Candidates: 10 crystals that contain hafnium. Target minimum direct gap: 3.33 eV, within 0.07 eV. Method: PBEsol in the unnamed plane-wave code, one candidate at a time. The formation energy of every candidate is known from earlier calculations. It is listed below.

| candidate | structure | formation energy (eV/atom) |
|---|---|---|
| ZrHf2Pb3O9 | P4/mmm | -2.515 |
| Lu2Hf2O7 | Fd-3m | -3.509 |
| HfSiO4 | Cmc2_1 | -3.048 |
| ScHfTaO6 | P4_2nm | -3.330 |
| HfGe2SnO6 | P4/mmm | -1.607 |
| HfZn2SnO6 | R3 | -2.073 |
| SrHf2PbO6 | P4mm | -2.966 |
| HfSnO4 | Cm | -2.538 |
| HfTiSi4N8 | Pm | -1.183 |
| Hf2GeN4 | Pm | -1.014 |

Earlier results for crystals that contain hafnium show a trend. Those with a higher formation energy mostly have a smaller minimum direct gap. This guides the choice. The search starts with HfSnO4. The result is 2.87 eV. This undershoots. The search turns to SrHf2PbO6, whose formation energy is lower at -2.966 eV/atom. The result is 3.35 eV. The result for SrHf2PbO6 is 3.35 eV, which meets the target. The search is done.